### Thickness of a film with (001) faces and the mean nearest-neighbour distance of Ta (bcc)

This search looked for the thickness of a film with (001) faces that brought the mean nearest-neighbour distance of Ta (bcc) to 2.838 Å, within 0.001 Å, using EAM calculations in LAMMPS. Runs were possible only at 6.6, 9.8, 13.1 and 16.4 Å.

The search began at 16.4 Å, which gave 2.851 Å. Because the first run had already used an extreme setting and its value was too high, the search could only move in one direction. The next run used 9.8 Å, which gave 2.846 Å. The last step went the right way but not far enough, so the next run was at 6.6 Å, further on. It gave 2.838 Å. The result matched the target of 2.838 Å within the tolerance, and no further runs were made.